### Exercise: a search through crystals that contain aluminium for a chosen elastic constant C33

Which of 10 crystals that contain aluminium has an elastic constant C33 of 250.7 GPa, within 10.0 GPa? We calculate the elastic constant C33 with HSE06 in the unnamed code, one candidate at a time.

For each candidate, the volume per atom is known from earlier calculations, as shown in the table.

| candidate | volume per atom (Å³) |
|---|---|
| Al4GaN5 (R-3m) | 8.4 |
| ZnAl2Te4 (P-42m) | 30.8 |
| Ta2Al3Ir (P6_3/mmc) | 15.2 |
| Ta2Al3Co (R-3m) | 14.5 |
| AlGaSe5 (I-4) | 25.4 |
| Al3CuP2S2 (P-4m2) | 19.6 |
| TiAl5Co (P4/mmm) | 15.0 |
| Al10WMo (P312) | 15.2 |
| NbAlCu2 (P4/mmm) | 14.0 |
| V2Al (I4/mmm) | 13.9 |

Earlier results for crystals that contain aluminium show that those with a larger volume per atom mostly have a lower elastic constant C33. We use this to guide the choice.

We start with Al4GaN5. Its elastic constant C33 is 689.9 GPa. That is too high, so the next candidate should have a larger volume per atom: AlGaSe5, with 25.4 Å³. It gives 90.0 GPa. Drawing a straight line through the last two points, we expect the target at a volume per atom of about 20.8 Å³. We pick Al3CuP2S2, whose volume per atom of 19.6 Å³ is nearest, and get 116.6 GPa. We need a higher result, which points to a smaller volume per atom. TiAl5Co, with 15.0 Å³, gives 256.8 GPa. That is close enough to the target of 250.7 GPa, so the search ends with this crystal after four runs.